Runs with PBEsol in VASP 6.6.1 are used to locate the pressure at which the volume per atom of LaYAl2O6 (P4/mmm) equals 10.190 Å³, within 0.010 Å³. The calculations can be done at 0, 1.5, 3 and 4.5 GPa and at no other settings.

At 0 GPa the first run gives 10.333 Å³. The value is too high. Pressure lowers the volume per atom, so the search moves to 1.5 GPa, which gives 10.262 Å³. From a linear estimate through the last two points, the target lies at about 3.0 GPa. The nearest setting available is 3 GPa, which gives 10.192 Å³. The target was 10.190 Å³, and this result is within tolerance. Done.